### ZnSnO3 (C2/m): adjusting strain along [010] under uniaxial stress to reach a set density

The density of ZnSnO3 (C2/m) should come to 6.311 g/cm³, within 0.004 g/cm³. The strain along [010] under uniaxial stress that achieves this is sought with PBEsol in the unnamed code. At 0, +1.2, +2.4 and +3.6 % a run is possible, and at no other setting.

At +1.2 %, the first result is 6.282 g/cm³. Because stretching a crystal usually lowers its density, a value that is too low calls for a move toward 0 %. There the result is 6.309 g/cm³. Close enough to 6.311 g/cm³. The search stops after two runs.